The target is a minimum direct gap of 1.5 eV, with a tolerance of 0.1 eV. There are 11 crystals that contain iodine to choose from. We calculate them one at a time, with PBEsol in ABINIT. Before these calculations, the structures were relaxed. The method used for that step was PBE. Here are the candidates with their mean atomic mass. These values are known in advance.

| candidate | mean atomic mass (u) |
|---|---|
| RbAgI2 (P-3m1) | 112 |
| CsRbMg2I6 (P-6m2) | 103 |
| Cs2Au2IBr5 (Fmm2) | 119 |
| LaI3 (P6_3/m) | 130 |
| KI (rock salt) | 83 |
| Cs5ICl4 (P4/mmm) | 93 |
| Li2ScInI6 (Fm-3m) | 94 |
| Rb5ICl4 (P4/mmm) | 70 |
| CsPbI3 (cubic perovskite) | 144 |
| Li2LuInI6 (Fm-3m) | 107 |
| KAs4IO6 (P6/mmm) | 47 |

For crystals that contain iodine, a higher mean atomic mass mostly goes with a smaller minimum direct gap. Earlier results show this. It helps us pick the next candidate.

We start with CsRbMg2I6. The calculation gives 3.1 eV. The value lies above the target. The next candidate should have a higher mean atomic mass. CsPbI3 has 144 u, and it gives 1.4 eV. Here we have found the crystal we were looking for. No more candidates need checking.